Density of LuSc2AlO6 (P-6m2) as a function of pressure

LuSc2AlO6 (P-6m2): the pressure that gives a density of 5.284 g/cm³ within 0.008 g/cm³ is sought. Each run uses LAK in VASP. The available settings are 0, 1.5, 3 and 6 GPa, and no others can be run.

The first calculation, at 0 GPa, returns 5.237 g/cm³. Current result: too low. Because pressure raises the density, 3 GPa is the setting to try next. The run gives 5.325 g/cm³.

Drawing a line through the last two results gives about 1.6 GPa. At 1.5 GPa the result is 5.283 g/cm³. Close enough to the target of 5.284 g/cm³. Search finished.

The table below lists every run from this entry in order of execution.

\begin{tabular}{lr}
\hline
pressure (GPa) & density (g/cm³) \\
\hline
0 & 5.237 \\
3 & 5.325 \\
1.5 & 5.283 \\
\hline
\end{tabular}